I looked for a crystal among 11 films with (001) faces that contain silicon whose work function is 4.455 eV to within 0.070 eV, computing one at a time with PBE in CP2K. Here are the candidates with their mean nearest-neighbour distance, taken from earlier calculations:

```
candidate,crystal structure,film,mean nearest-neighbour distance (Å)
PtSi(001),Pnma,8.9 Å,2.4174
PdW2Si2Ge(001),–,"12 Å, Pd at the surface",2.6028
CoNiSi(001),Pnma,10.5 Å,2.2967
CoSi(001),P2_13,11.1 Å,2.3104
Ba3Sr2Si5(001),–,"10 Å, Sr at the surface",2.8700
TiPdSi2(001),P2_1/m,13.7 Å,2.4438
CoNi3Si4(001),–,"11 Å, Co at the surface",2.2694
Ti2Al3Si(001),–,"12 Å, Si at the surface",2.7243
CoNi2RuSi2Ge2(001),–,"9 Å, Ru at the surface",2.3544
Ir2SiO6(001),–,"10 Å, Si at the surface",1.7956
BaSi(001),–,"10 Å, Ba at the surface",2.8830
```

For films with (001) faces that contain silicon, previous calculations show mean nearest-neighbour distance and work function mostly moving in opposite directions: a larger mean nearest-neighbour distance, a smaller work function. The choice follows from that.

The first candidate is Ti2Al3Si(001), with a work function of 3.873 eV. Too low. A smaller mean nearest-neighbour distance should help, so the next candidate is PdW2Si2Ge(001), with a mean nearest-neighbour distance of 2.6028 Å. It gives 4.511 eV. That is the one, so no further candidates need to be checked.